Finding the biaxial strain in the (0001) plane that gives MoS2 (R3m) a chosen maximum zone-centre phonon frequency without LO shift

Using PBE+D3(BJ) in VASP 6.6.1, we look for the biaxial strain in the (0001) plane that brings the maximum zone-centre phonon frequency without LO shift of MoS2 (R3m) to 456 cm⁻¹, within 1 cm⁻¹. We can run calculations at 0, +0.75, +1.5 and +2.25 % and at no other settings.

At 0 %, the first value obtained is 463 cm⁻¹.
With the first run at the end of the available range and its result too high, the search can only move one way. Next is +0.75 %, which gives 460 cm⁻¹.
From a straight line through the last two runs, the target should lie near +1.75 %. A run at +1.5 %, the nearest setting on offer, gives 456 cm⁻¹.
This meets the target of 456 cm⁻¹ within the tolerance, so no further runs are needed.